Among 8 crystals of three elements, the aim was to find one with a density of 17.10 g/cm³ within 0.07 g/cm³. The density was calculated for one candidate at a time with r2SCAN in VASP.

Known values of the mean atomic mass for all candidates were as follows.

\begin{tabular}{lrr}
\hline
candidate & structure & mean atomic mass (u) \\
\hline
Bi2SbTe3 & P-3m1 & 153.8 \\
Sm2TeO2 & I4/mmm & 92.1 \\
AgAu2Pt & F-43m & 174.2 \\
MgTa2O6 & C2/m & 53.6 \\
Zn5Te3Se2 & R3m & 86.8 \\
Nb2SnO6 & P-3m1 & 44.5 \\
BaRh2B2 & I4/mmm & 73.0 \\
MoPb3O8 & Immm & 70.5 \\
\hline
\end{tabular}

Earlier results for crystals of three elements had shown a tendency for those with a higher mean atomic mass to have a higher density as well, and the search made use of this.

The search began with MoPb3O8, which gave 8.26 g/cm³. The next candidate, AgAu2Pt, was chosen for its higher mean atomic mass of 174.2 u, because the previous value was too low. It gave 17.07 g/cm³. This value agreed with the target of 17.10 g/cm³ within the tolerance, and the crystal was taken as the one sought.